There are 13 crystals that contain hydrogen to choose from, and the target is a formation energy of −0.4229 eV/atom, within 0.0200 eV/atom. Each candidate gets its own PET-OMat-S calculation in UPET 0.3.1.

The table below lists the mean nearest-neighbour distance of each candidate, taken from earlier calculations.

```
candidate,mean nearest-neighbour distance (Å)
Sr4AlGa3Si4H4 (P3m1),2.122
BaH2 (fluorite),2.749
Ti4HCl (P2/m),2.270
SrAlSnH (P3m1),2.205
SrH2 (fluorite),2.543
NaLi3H4 (Pmmm),2.050
CaTiCuH6 (F-43m),1.883
CsKNaAlH6 (F-43m),2.097
CaMgHN (C2),2.197
Na6HS2Cl (C2),2.490
Ca2NiH4 (Cmmm),1.848
Mg2FeH6 (Fm-3m),1.715
Zr2HC (R-3m),2.320
```

Previous results offer a hint for crystals that contain hydrogen: where the mean nearest-neighbour distance is larger, the formation energy is mostly lower.

A calculation for CsKNaAlH6 opens the search and yields −0.2503 eV/atom. Since the value is above the target, Zr2HC follows, its mean nearest-neighbour distance of 2.320 Å being larger. It returns −0.7215 eV/atom. Joining the last two results with a straight line points to a mean nearest-neighbour distance of roughly 2.179 Å. That makes CaMgHN, with 2.197 Å, the next choice. It returns −0.6983 eV/atom. To bring the value up, a crystal with a smaller mean nearest-neighbour distance is chosen: Sr4AlGa3Si4H4, at 2.122 Å. It gives −0.4218 eV/atom. This is the crystal the search was looking for, found after four runs.